**Finding the right biaxial strain in the (010) plane for a chosen band gap in GaInS3 (Cmc2_1)**

Calculations with PBEsol+D3(BJ), run in GPAW, are used here to find the biaxial strain in the (010) plane that brings the band gap of GaInS3 (Cmc2_1) to 1.777 eV within 0.020 eV. The atoms sit where a prior relaxation with r2SCAN+D3(BJ) placed them. The search is confined to -1.5, -0.75, 0, +0.75 and +1.5 %, as these are the only settings at which runs can be made.

At +1.5 %, the starting point, the result is 1.472 eV. A shortfall at the very edge of the range tells us where not to look. The search therefore continues on the one remaining side with 0 %, which returns 1.689 eV. A linear estimate puts the target at about −0.61 %. With −0.75 % as the closest available setting, the calculation returns 1.789 eV. With that, the target of 1.777 eV is met within the tolerance after three runs.